Target: a strain normal to the plane of −1.270 % for Pt4Si3Ge (Pm), within 0.300 %. The setting varied is biaxial strain in the (001) plane, and each run is carried out with PET-OMAD-S in UPET. No intermediate settings are available, as runs are limited to -3, -1.5, +1.5 and +3 %.

At +3 %, the initial run yields −2.915 %. Because a crystal that is stretched in a plane usually gets thinner across it and the current value is too low, the workflow selects +1.5 % as the next setting. It returns −1.468 %. This meets the target of −1.270 % within the tolerance, which concludes the search.